For AlGa4As3P2 (R3m), the biaxial strain in the (0001) plane is to be found at which the density equals 4.63 g/cm³ to within 0.01 g/cm³. The question is answered by calculations with PBEsol, using Quantum ESPRESSO 7.5. No settings other than -2.25, -1.5, -0.75 and 0 % were considered in the calculations.

The value obtained in the first run, at 0 %, is 4.54 g/cm³. The next run used -1.5 %, which gave 4.65 g/cm³. This setting was chosen on the side indicated by physics, since stretching a crystal usually lowers its density and the preceding value was too low.

With the target between the values at -1.5 % and 0 %, -0.75 % is chosen next, giving 4.59 g/cm³. Although 4.63 g/cm³ is bracketed by the results for -1.5 % and -0.75 %, which are neighbouring settings, neither result is close enough to it. No finer setting is available. The best result is 4.65 g/cm³, for -1.5 %, and linear interpolation puts the target at about -1.25 %.